Selecting among crystals that contain germanium by elastic constant C11

The search asks which of 12 crystals that contain germanium has an elastic constant C11 of 350.84 GPa, within 10.00 GPa. The elastic constant C11 is calculated with PBEsol in GPAW, one candidate at a time. Values of the volume per atom for all candidates, taken from earlier calculations, appear in the following table.

| candidate | volume per atom (Å³) |
|---|---|
| ZrGeO3 (cubic perovskite) | 13.576 |
| Mg2Ge (antifluorite) | 21.519 |
| VWSi2Ge2 (P4/mmm) | 13.813 |
| HfGeN2 (P4/mmm) | 11.616 |
| CoGe (P2_13) | 11.973 |
| CdGeAs2 (I-42d) | 24.985 |
| HfGeO3 (cubic perovskite) | 13.506 |
| ZnBeGeSnP4 (I-4) | 19.755 |
| ZrTaGe2 (R-3m) | 18.620 |
| Si3GeC4 (P3m1) | 10.803 |
| TiVGe2 (P4/mmm) | 16.029 |
| LaGe3 (Cu3Au type) | 20.973 |

In earlier results for crystals that contain germanium, a lower elastic constant C11 mostly appears together with a larger volume per atom, and the search used this relation to decide which candidates to calculate. The search starts with ZnBeGeSnP4, whose elastic constant C11 comes out at 125.62 GPa. Being below the target, this calls for a smaller volume per atom. The next candidate is therefore HfGeN2, whose volume per atom of 11.616 Å³ leads to 350.79 GPa. That result matches the target of 350.84 GPa, so this crystal is the one that was sought.